# Finding the biaxial strain in the (001) plane that gives Sc3AlIn3N7 (Cm) a target density

We look for the biaxial strain in the (001) plane at which Sc3AlIn3N7 (Cm) has a density of 5.94 g/cm³, within 0.01 g/cm³, using MACE-MPA-0 calculations in MACE 0.3.16. Calculations are available only at the following settings: 0, +1, +2 and +3 %.

The search begins at +1 %, with a result of 6.02 g/cm³. So far the result is too high. It is known that stretching a crystal usually lowers its density. The search therefore continues with +3 % and obtains 5.84 g/cm³.

The last two runs, joined by a straight line, point to about +1.9 %. The run at +2 %, the nearest setting, gives 5.94 g/cm³. Here the result meets the tolerance, and the search ends.